The question is which of 13 crystals of four elements has a minimum direct gap of 4.9 eV, within 0.1 eV. We calculate the minimum direct gap with SCAN+rVV10 in VASP, one candidate at a time. The table below lists the formation energy for every candidate, taken from earlier calculations.

| candidate | formation energy (eV/atom) |
|---|---|
| MgGaInS4 (R3m) | -0.9567 |
| BaCaSn2O6 (P4/mmm) | -2.4834 |
| Al3CuP2Se2 (P-4m2) | -0.7207 |
| AlGaPN (Pmc2_1) | -0.7150 |
| Al2GaInN4 (P3m1) | -0.9847 |
| Mg2GeSnO6 (C2/m) | -2.2851 |
| MgCd3Se2S2 (R3m) | -0.9259 |
| Ga4InSb4P (I-4) | -0.1645 |
| Ga4SbAs2P (P-42m) | -0.2805 |
| Ba2LaSbO6 (Fm-3m) | -2.9867 |
| AlGaInP3 (P3m1) | -0.4706 |
| MgCd2SeS2 (Imm2) | -1.0227 |
| LaTaSn2O6 (Fm-3m) | -2.2544 |

The choice is guided by earlier results for crystals of four elements, in which a higher formation energy mostly came with a smaller minimum direct gap. The first candidate is MgCd3Se2S2, which gives 1.3 eV. We're under the target, so the next candidate should have a lower formation energy. Ba2LaSbO6 has -2.9867 eV/atom, and it comes out at 4.9 eV. That is within the tolerance, so this crystal is the one we were looking for, found after two runs.